Using MACE-MPA-0+D3(BJ) in MACE 0.3.16, we calculate the bulk modulus of one candidate after another from 12 crystals that contain indium until one comes within 6.0 GPa of 169.1 GPa. Previous calculations provide the mean nearest-neighbour distance of each candidate, and the table below gathers them together.

| candidate | structure | mean nearest-neighbour distance (Å) |
|---|---|---|
| Ga9In3TeSe2S9 | P31m | 2.436 |
| AlIn7O12 | P1 | 2.075 |
| In2CdSnO6 | P-3m1 | 2.131 |
| In3AsPN | Cm | 2.316 |
| In3AsP2 | I-4m2 | 2.579 |
| AlInSeS | Pm | 2.474 |
| Al3InO6 | R-3 | 1.889 |
| Al3In3Sb3As2P | Cm | 2.552 |
| ScGaIn2As4 | P3m1 | 2.578 |
| AlInO3 | R-3c | 1.949 |
| ScAlIn2O6 | R3 | 1.992 |
| AlGa4InN6 | Cm | 1.936 |

Earlier results for crystals that contain indium show that those with a larger mean nearest-neighbour distance mostly have a lower bulk modulus. This guides the choice of the next candidate. We start with Al3InO6. Its bulk modulus is 175.9 GPa. The result is above the target. We therefore move to a larger mean nearest-neighbour distance and take AlGa4InN6 (1.936 Å), which gives 165.0 GPa. This meets the target: AlGa4InN6 gives 165.0 GPa, found after two runs.